Finding the biaxial strain in the (010) plane at which ZnCd2Te3 (Cmc2_1) attains a chosen mean nearest-neighbour distance

Using PBEsol in VASP 6.6.1, I searched for the biaxial strain in the (010) plane at which the calculated mean nearest-neighbour distance of ZnCd2Te3 (Cmc2_1) equals 2.703 Å to within 0.002 Å. Calculations can be carried out only at the following settings: -1, 0, +1 and +2 %.

The initial calculation at 0 % resulted in 2.692 Å. It is known that stretching a crystal usually moves its atoms apart. As my value so far was too low, I moved to +2 %, where the calculation gave 2.708 Å.

A linear estimate from the last two runs places the target near +1.4 %. I therefore ran at +1 %, the closest setting available, and obtained 2.700 Å. For the adjacent settings +1 % and +2 %, the results enclose 2.703 Å but remain outside the tolerance. I found the closest agreement for +1 %, with 2.700 Å. Linear interpolation between +1 % and +2 % suggests that the target corresponds to about +1.4 %.